## Search among crystals of four elements for a given maximum zone-centre phonon frequency without LO shift

Task: find, among 12 crystals of four elements, a crystal whose maximum zone-centre phonon frequency without LO shift is 294.5 cm⁻¹ (tolerance 20.0 cm⁻¹). Method: MACE-MPA-0+D3(BJ), program: MACE 0.3.16, one candidate per run.

The table gives the bulk modulus of the candidates, taken from earlier calculations.

<table>
<tr><th>candidate</th><th>bulk modulus (GPa)</th></tr>
<tr><td>Zn3BeCd4S8 (Pm)</td><td>66.37</td></tr>
<tr><td>Al2CdSnO6 (P-3m1)</td><td>119.55</td></tr>
<tr><td>Cd3Hg3Se5S (P3m1)</td><td>45.60</td></tr>
<tr><td>Al2GaBSb4 (Pm)</td><td>67.79</td></tr>
<tr><td>Sc2HfSiO7 (Cm)</td><td>121.00</td></tr>
<tr><td>ScZn3InO6 (R3m)</td><td>138.57</td></tr>
<tr><td>SbAsTe2Se (R3m)</td><td>25.42</td></tr>
<tr><td>Mg4HfTiSe8 (P222_1)</td><td>56.03</td></tr>
<tr><td>Ba3Hf2SnO9 (P4/mmm)</td><td>155.46</td></tr>
<tr><td>Al4Ga4PN7 (Cm)</td><td>145.45</td></tr>
<tr><td>Lu2ScAlO6 (P-6m2)</td><td>170.69</td></tr>
<tr><td>Sr2YFeO6 (Fm-3m)</td><td>125.09</td></tr>
</table>

The choice is guided by earlier results for crystals of four elements: in these, a higher bulk modulus mostly comes with a higher maximum zone-centre phonon frequency without LO shift. The first candidate is Al4Ga4PN7. Its maximum zone-centre phonon frequency without LO shift comes out at 742.0 cm⁻¹. The last result is too high, so the next candidate has a lower bulk modulus: Mg4HfTiSe8, with 56.03 GPa. It gives 288.3 cm⁻¹. The result is within the tolerance, so this is the crystal that was looked for.